# Finding the share of In replaced by Al that gives In4Sb3N (P-43m) its wanted lattice parameter a

For In4Sb3N (P-43m), we search for the share of In replaced by Al that brings the lattice parameter a to 5.859 Å, within 0.020 Å. Each run uses PBE in VASP 6.6.1. The available runs use 0, 25, 75 and 100 %, and nothing lies in between.

We start at 0 % and obtain 6.232 Å. The search starts at the end of the available range, but the value there is too high. As a result, every remaining candidate lies on one side, and 25 % comes next. It yields 6.100 Å.

A linear estimate gives about 71 %. Since 75 % is the nearest available setting, we run it and get 5.862 Å. The result falls within the tolerance, which completes the search.